### Matching a desired formation energy within crystals that contain cadmium

The question is which of 12 crystals that contain cadmium has a formation energy of -1.0129 eV/atom, within 0.0400 eV/atom. Candidates were calculated one after another with PET-MAD-S 1.6 using UPET 0.3.1.

The mean atomic mass of each candidate is already known and is listed below.

| candidate | structure | mean atomic mass (u) |
|---|---|---|
| Mg3Zn2Cd3Se3S5 | Cm | 58.6 |
| Cd3TeS2 | C2/m | 88.2 |
| Zn2CdHgS4 | P3m1 | 71.5 |
| Zn3Cd5Se4S4 | Cm | 75.1 |
| In2CdS4 | Ama2 | 67.2 |
| AlCd2AuSe4 | I-42m | 95.6 |
| Li3Cd3Ag6Sn4 | Cm | 92.5 |
| NaLaCd4P4 | P2/m | 73.5 |
| Cd2Sn2Sb3P | C2 | 107.3 |
| Rb2CdICl3 | Immm | 73.8 |
| Cd2TeSe | P4/nmm | 107.8 |
| Cd3TeSe2 | P3m1 | 103.8 |

For crystals that contain cadmium, earlier results indicate that the formation energy is mostly higher where the mean atomic mass is higher. This was taken into account when the candidates were chosen.

A value of -0.1060 eV/atom was obtained for the first candidate, Li3Cd3Ag6Sn4. The target having been exceeded, In2CdS4 was chosen for its lower mean atomic mass of 67.2 u. Its calculation gave -0.7803 eV/atom. A crystal with a lower mean atomic mass was needed after this high value, and Mg3Zn2Cd3Se3S5, at 58.6 u, was calculated, giving -1.1249 eV/atom. A mean atomic mass between 58.6 u and 67.2 u was indicated for the wanted crystal by the results obtained so far and by the rule that guided the search. No remaining candidate has a mean atomic mass within that range, and the search was concluded with no crystal found after three runs. The closest value among the crystals examined was -1.1249 eV/atom, for Mg3Zn2Cd3Se3S5.